For Zr3HfN4 (C2/m), we look for the strain along [100] under uniaxial stress at which the uniaxial stress comes to 2.480 GPa, allowing a deviation of 0.500 GPa. Each run uses r2SCAN in VASP. Calculations are available only at the following settings: -1.5, -0.75, +0.75 and +1.5 %.

We begin at +1.5 % and obtain 5.106 GPa.

So far the result is too high. We know that more stretching needs more tensile stress. Following that, the next run uses +0.75 % and yields 2.583 GPa.

With this result inside the tolerance, the search ends after two runs.